**Progress report: biaxial strain in the (0001) plane and the band gap of Y4Zr3HfO14 (R-3m)**

This part concerns Y4Zr3HfO14 (R-3m). Using r2SCAN calculations in VASP 6.6.1, I search for the biaxial strain in the (0001) plane at which its band gap is 3.231 eV, give or take 0.010 eV. Runs are possible only at -3, -1.5, 0, +1.5 and +3 %, so the answer has to come from these settings.

At 0 % I get 3.482 eV. The value is above the target, and with a single point I cannot tell which way to move. I tried +1.5 % next and got 3.522 eV.

The last step went the wrong way, so I went to -1.5 % on the other side. It gives 3.382 eV. From a straight line through the two most recent points, the target should be near -4.7 %. Running at -3 %, the closest available setting, gives 3.235 eV. This is within the tolerance, so I stopped the search after four runs.